# Finding the strain along [0001] under uniaxial stress that gives AlGaAsN (R3m) a chosen uniaxial stress

Calculations with PET-MAD-S 1.6 in UPET are used to find the strain along [0001] under uniaxial stress at which the uniaxial stress of AlGaAsN (R3m) comes to -0.966 GPa, within 0.200 GPa. The available runs cover -1, -0.5, +0.5 and +1 % and nothing in between.

A first run at +0.5 % returns 1.093 GPa.

The value so far is too high. Since more stretching needs more tensile stress, the next setting to try is -0.5 %, which gives -0.966 GPa. This result falls inside the tolerance, and the search stops here.